We have 15 films that contain copper. We want one with a band gap of 2.542 eV, give or take 0.070 eV. Each candidate is calculated in turn, using HSE06 in the unnamed code.

Before we start, here is the mean nearest-neighbour distance of each candidate, taken from earlier calculations.

| candidate | crystal structure | film | mean nearest-neighbour distance (Å) |
|---|---|---|---|
| CuWO4(010) | P2/c | 16.6 Å | 1.843 |
| Nb2Cu3O8(001) | P-1 | 17.3 Å | 1.881 |
| Al2CuAgTe4(100) | I-42m | 12.1 Å | 2.580 |
| HfCu2Se3(110) | C2/m | 7.5 Å | 2.393 |
| Sr2ZnCu2S2O2(100) | I4/mmm | 7.9 Å | 2.238 |
| Ba2Cu2O3(100) | C2/m | 12.9 Å | 1.984 |
| Cu2SiS3(110) | Cmc2_1 | 16.3 Å | 2.160 |
| CuGe2As3(010) | Cc | 17.8 Å | 2.372 |
| In2CuAgTe2Se2(100) | C2 | 15.2 Å | 2.563 |
| AlCuO2(10-10) | P6_3/mmc | 4.9 Å | 1.833 |
| CuScO2(11-20) | R-3m | 9.6 Å | 1.879 |
| CuBSe2(110) | I-42d | 7.4 Å | 2.103 |
| Cu2GeSe2S(100) | Cmc2_1 | 11.5 Å | 2.294 |
| Mg2InCuS4(100) | I-42m | 11.2 Å | 2.393 |
| CaCu2S2(11-20) | P-3m1 | 3.8 Å | 2.345 |

Here a rule from films that contain copper helps. As the mean nearest-neighbour distance goes up, the band gap mostly goes down in these crystals. We choose accordingly.

Candidate one is CuWO4(010), with a result of 2.831 eV. Too high, so the next pick has a larger mean nearest-neighbour distance. That is Nb2Cu3O8(001), at 1.881 Å, and it comes out at 2.970 eV. The value for Nb2Cu3O8(001) went the wrong way. A rule of thumb is only a tendency. Clearly the mean nearest-neighbour distance is not the whole story. We keep searching. Since the value exceeds the target, the next candidate should have a larger mean nearest-neighbour distance. This is Ba2Cu2O3(100), at 1.984 Å, which yields 3.194 eV. This is a setback. Ba2Cu2O3(100) took us away from the target, against the rule of thumb. The mean nearest-neighbour distance alone does not decide the result. We go on. Since the value exceeds the target, the next candidate should have a larger mean nearest-neighbour distance. This is Cu2SiS3(110), at 2.160 Å, which yields 2.509 eV. This crystal is the one we were looking for.